The target is a density of states near the Fermi level of 0.51 states/eV per atom for TiTaSi2 (Immm), with a tolerance of 0.01 states/eV per atom. The setting to be varied is the biaxial strain in the (010) plane. All runs use LDA in FLEUR MaX-R8.1. The structures used here come from an earlier relaxation with PBE. Runs are possible at 0, +1, +2 and +3 %, and at no other setting.

The first setting is 0 %. It gives 0.49 states/eV per atom.
The value from the first run is too low. That run used the outermost setting, so nothing lies further in that direction. We therefore turn to +2 %, and obtain 0.55 states/eV per atom.
On a linear estimate, the target lies at about +0.7 %. The nearest setting we can use is +1 %. There the value is 0.51 states/eV per atom.
The target of 0.51 states/eV per atom is thus met. The search required three runs.